The question here is which biaxial strain in the (001) plane gives GaAlP2 (P-4m2) a volume per atom of 19.897 Å³, within 0.040 Å³. I calculated it with r2SCAN in VASP 6.6.1. The only settings available for runs are -2, -1, 0, +1 and +2 %.

At 0 % the result is 20.389 Å³. The result so far is too high. Since stretching a crystal usually gives it more volume, I moved to -2 %, which gives 19.921 Å³. The target of 19.897 Å³ is met within the tolerance, and the search stops.